### Locating a target value of elastic constant C12 among crystals that contain bromine

We sought, among 12 crystals that contain bromine, a crystal with an elastic constant C12 of 7.1 GPa, within 0.9 GPa. The elastic constant C12 was calculated for one candidate at a time with PBEsol in SIESTA 5.4.2.

The following table lists, for each candidate, the volume per atom established in earlier calculations.

```
candidate	volume per atom (Å³)
CsCdBr3 (cubic perovskite)	32.3
Na4LiBr5 (I4/mmm)	25.1
Cs3RbIBrCl2 (P4/mmm)	44.8
KBr (CsCl type)	30.3
Li4BrN (R-3m)	13.8
NaBr (rock salt)	26.2
TlSbPBr (R3m)	28.0
TlPbBr3 (cubic perovskite)	39.7
RbAg3IBrCl2 (P4/mmm)	27.0
CsBr (CsCl type)	37.7
TlBr (CsCl type)	30.2
Ca2PBr (R-3m)	26.2
```

Earlier results for crystals that contain bromine show that those with a larger volume per atom mostly have a lower elastic constant C12, and this trend was used to guide the choice of candidates. For TlSbPBr, taken first, the result is 20.0 GPa. The value lies above the target. The next candidate, TlPbBr3, has a larger volume per atom of 39.7 Å³ and yields 6.2 GPa. This crystal meets the requirement, and no further candidates were examined.